# Matching a desired minimum direct gap within a set of crystals of space group C2

This section shows how to search a set of 12 crystals of space group C2 for a minimum direct gap of 1.2 eV, within 0.1 eV. The minimum direct gap of each candidate is calculated in turn with PBEsol in Quantum ESPRESSO 7.5. Before we begin, it is helpful to see the mean nearest-neighbour distance of each candidate. The values in the table come from earlier calculations.

```
candidate,mean nearest-neighbour distance (Å)
Ti2CO6,1.5636
Zn4Hg2Te4SeS,2.5400
LiIn5Te8,2.7689
Ge2CO6,1.5482
CdHg2Se3,2.5391
TiWO5,1.8412
SiGeSn2O8,1.7394
AlInHgTe2S2,2.4512
AlGa2As2P,2.3959
WSnO5,1.8964
Al2In5N7,2.0061
LaScSi2O7,1.7365
```

It helps to know a trend seen in earlier results for crystals of space group C2: a larger mean nearest-neighbour distance usually comes with a smaller minimum direct gap. We rely on this trend when picking candidates.

A first calculation is made for LiIn5Te8. The result is 0.4 eV. The result lies below the target. We therefore turn to Zn4Hg2Te4SeS, which has a smaller mean nearest-neighbour distance of 2.5400 Å, and obtain 0.2 eV. Here the rule of thumb fails: the result for Zn4Hg2Te4SeS is further from the target. The mean nearest-neighbour distance is a useful guide, but not a complete one. We are below the target, so we look for a smaller mean nearest-neighbour distance. The choice falls on AlInHgTe2S2, with 2.4512 Å, which gives 0.7 eV. Assuming a straight line through the two most recent points, the target should correspond to a mean nearest-neighbour distance of about 2.3624 Å. We therefore calculate AlGa2As2P, whose mean nearest-neighbour distance of 2.3959 Å is closest, and obtain 1.2 eV. Its value matches the target of 1.2 eV within the tolerance, so this crystal is the one we sought.